I want to know at which strain along [001] under uniaxial stress the density of Zr2HfTiO8 (P-42m) comes to 6.706 g/cm³, within 0.007 g/cm³. To find out, I run PBE calculations in CP2K 2026.2. For this question, I am limited to -1.5, 0, +1.5 and +3 %.

A run at 0 % comes first, and it yields 6.719 g/cm³. My result is too high at this point. Since stretching a crystal usually lowers its density, the next setting should be +1.5 %. It gives 6.683 g/cm³. I have to stop here without a setting that works. The target, 6.706 g/cm³, falls between the results for 0 % and +1.5 %, and these are adjacent settings. The nearer result belongs to 0 % (6.719 g/cm³). Linear interpolation gives about +0.5 % for the target.